Finding the biaxial strain in the (0001) plane that gives Co5Cu (P-3m1) the strain normal to the plane we want

At what biaxial strain in the (0001) plane does the strain normal to the plane of Co5Cu (P-3m1) reach -0.9 %, to within 0.1 %? In this example we answer that question with PBE calculations in VASP. Runs are possible at -1.6, -0.8, +0.8 and +1.6 %, and at no other settings in between or beyond these.

Our first calculation is at -1.6 %. The result is 0.9 %.
With the value currently too high, we can use the fact that a crystal that is stretched in a plane usually gets thinner across it. This points us to +0.8 %, which gives -0.5 %.
If we draw a straight line through the last two results, it meets the target at roughly +1.49 %. We therefore run at +1.6 %, the closest available setting, and get -0.9 %.
The result is close enough to the target value of -0.9 %, so no further runs are needed.

To sum up, the following table gathers the runs described so far, listed in the order in which they were done.

\begin{tabular}{lr}
\hline
strain (\%) & normal strain (\%) \\
\hline
-1.6 & 0.9 \\
0.8 & -0.5 \\
1.6 & -0.9 \\
\hline
\end{tabular}